The aim is to find the strain along [001] under uniaxial stress at which the transverse strain of Cs2MgH2F2 (I4/mmm) reaches −0.299 %, within 0.040 %. Calculations with PBEsol in ABINIT are used. The available settings are limited to -3, -1.5, +1.5 and +3 %.

At −3 %, the first run yields 0.499 %. As the value is too high and a crystal that is stretched in one direction usually shrinks across it, the next run uses −1.5 %. The result is 0.218 %. A straight line through the two latest results meets the target near +1.3 %, so +1.5 % is run next. It gives −0.181 %. Fitting a straight line to the last two runs puts the target near +2.4 %. At +3 %, the nearest available setting, the result is −0.323 %. With the target of −0.299 % met within tolerance, no further run is needed. The search took four runs.